We determine, with MACE-MPA-0 calculations in MACE 0.3.16, the share of P replaced by As that brings the mean nearest-neighbour distance of MgGeP2 (I-42d) to 2.45 Å within 0.01 Å. Calculations are available only at 0, 25, 50, 75 and 100 %.

We start at 50 %, which gives 2.43 Å. This falls short of the target. A second run at 25 % is needed to find the direction, and it gives 2.41 Å.

The last two runs, joined by a straight line, point to about 75 %. At 75 %, the nearest available setting, the result is 2.45 Å. The result lies within the tolerance, so the search stops here.

All runs from this section are summarized below in chronological order.

```
share replaced (%)  mean nearest-neighbour distance (Å)
50                                                 2.43
25                                                 2.41
75                                                 2.45
```